The mean nearest-neighbour distance of Sr2CaF6 (Immm) as a function of biaxial strain in the (001) plane

The search concerns Sr2CaF6 (Immm) and asks which biaxial strain in the (001) plane brings its mean nearest-neighbour distance to 2.413 Å, within 0.001 Å. The answer is obtained from PET-MAD-S 1.6 calculations in UPET. Calculations are available only at 0, +1.2, +2.4 and +3.6 %.

Starting at +2.4 %, the calculation gives 2.421 Å. Stretching a crystal usually moves its atoms apart, as is known. As the value so far is too high, the search continues with 0 %, which produces 2.413 Å. With this result inside the tolerance, the search is complete after two runs.